The aim was to find the strain along [010] under uniaxial stress at which the volume per atom of CoNi5Ir2Si8 (Pm) reached 12.781 Å³, within 0.005 Å³. This was answered with PBE calculations in VASP. No runs were possible between or beyond the listed settings, which were -2, -1, 0, +1 and +2 %.

The run at +2 % came first and gave 12.880 Å³.

The next setting, 0 %, was chosen on the side indicated by the fact that stretching a crystal usually gives it more volume, as the value so far was too high. It gave 12.828 Å³.

A straight line through the last two runs reached the target at about -1.8 %. The nearest setting available, -2 %, gave 12.779 Å³.

The result fell within the tolerance, and no further runs were needed.